At which biaxial strain in the (001) plane would the strain normal to the plane of CoPdSi2 (P2_1) come to -1.761 %, within 0.200 %? This was determined by PBE calculations in VASP 6.6.1. Calculations could be carried out only at -1.6, -0.8, +0.8 and +1.6 %.

The search began at +0.8 %, which gave -0.998 %. At this point the result was too high. It is known that a crystal that is stretched in a plane usually gets thinner across it. The search therefore moved to +1.6 %, which gave -1.896 %. This was within the tolerance of the target, and the search ended after two runs.